At which biaxial strain in the (110) plane does Lu2CdSe4 (spinel) reach a density of 6.539 g/cm³, within 0.007 g/cm³? This is determined by calculations with PET-OMat-S in UPET 0.3.1. No runs are provided outside the set 0, +0.5, +1 and +1.5 %.

The first run, at +0.5 %, gives 6.518 g/cm³. 0 % is chosen next. The value so far is too low, and stretching a crystal usually lowers its density. The run with 0 % gives 6.553 g/cm³. No setting reaches the target. 0 % and +0.5 % are neighbouring settings whose results bracket 6.539 g/cm³, but neither lies within the tolerance. The closest is 0 %, with 6.553 g/cm³. Linear interpolation between the two results reaches 6.539 g/cm³ at about +0.20 %.